This study searches for the pressure that brings the lattice parameter c of CuAgO4 (Amm2) to 9.84 Å, to within 0.02 Å, using PBE calculations in SIESTA. Runs can be performed at 0, 2.5, 5 and 7.5 GPa, and at no settings in between.

We start at 0 GPa, where the calculation yields 10.17 Å.

At this point the result is too high. It is known that pressure usually shortens the lattice parameters. This points the search toward 2.5 GPa, where the value is 9.98 Å.

A straight line through the last two runs reaches the target at about 4.3 GPa. The nearest available setting is 5 GPa, which gives 9.83 Å.

The result lies within the tolerance, and the search is complete after three runs.